This search concerns ZrGeO4 (Cmmm): which strain along [010] under uniaxial stress brings its mean nearest-neighbour distance to 1.9568 Å, within 0.0006 Å? Each run is a calculation with WC in SIESTA. The available settings are limited to -1, 0, +1 and +2 %, and no runs can be made at other values.

The initial run at +2 % gives a value of 1.9608 Å. The value obtained is too high. Physically, stretching a crystal usually moves its atoms apart. The search accordingly proceeds to 0 %, with a result of 1.9549 Å. From a straight line through the last two points, about +0.6 % is expected to meet the target. The nearest setting is +1 %, and it gives 1.9579 Å. Result: no setting found. The target (1.9568 Å) lies between the values from 0 % and +1 %, two neighbouring settings, and both miss the tolerance. The closest value is 1.9579 Å, from +1 %. A linear estimate between them gives about +0.6 %.

The table below records each run in the order performed.

| strain (%) | mean nearest-neighbour distance (Å) |
|---|---|
| 2 | 1.9608 |
| 0 | 1.9549 |
| 1 | 1.9579 |